I want the density of Co6Pd (C2/m) to come to 9.20 g/cm³, within 0.02 g/cm³, and I search for the biaxial strain in the (001) plane that achieves this with PET-OMat-S calculations in UPET 0.3.1. I can only run the calculations at -2.4, -1.2, 0, +1.2 and +2.4 %, so the answer must be picked from these settings.

I begin with 0 %, which yields 9.43 g/cm³.

The value so far is too high. Since stretching a crystal usually lowers its density, I know which side to search on, and I try +2.4 % next. It gives 9.21 g/cm³.

That is within the tolerance, which ends the search.